We look for the share of W replaced by Mo that gives WO3 (P6/mmm) a lattice parameter c of 3.7753 Å, within 0.0010 Å, using LDA+U calculations in VASP. The available runs cover 0, 33.3, 66.7 and 100 % and nothing in between.

A first run at 0 % returns 3.7927 Å. An extreme setting was tried first, and the result was too high. The settings on the far side of it do not exist, so the search turns to 66.7 %. This run gives 3.7753 Å. With the target reached within the tolerance, no further runs are needed. In total the search took two runs.